### Target mean nearest-neighbour distance of Ga5InAs3P3 (Pm) and the corresponding strain along [001] under uniaxial stress

A mean nearest-neighbour distance of 2.414 Å, within 0.001 Å, was sought for Ga5InAs3P3 (Pm) by varying the strain along [001] under uniaxial stress. All runs were performed with PBEsol in VASP. Results can be obtained at 0, +1, +2 and +3 %, and at no other settings.

At 0 %, the first calculation yielded 2.396 Å.

The result up to this point was too low. This, together with the fact that stretching a crystal usually moves its atoms apart, led to +2 % being calculated next, and 2.408 Å was obtained.

A linear estimate from the last two runs places the target near +3.0 %. The run was made at +3 %, the closest setting available, and gave 2.414 Å.

The target of 2.414 Å was thus met within the tolerance, and no further runs were made.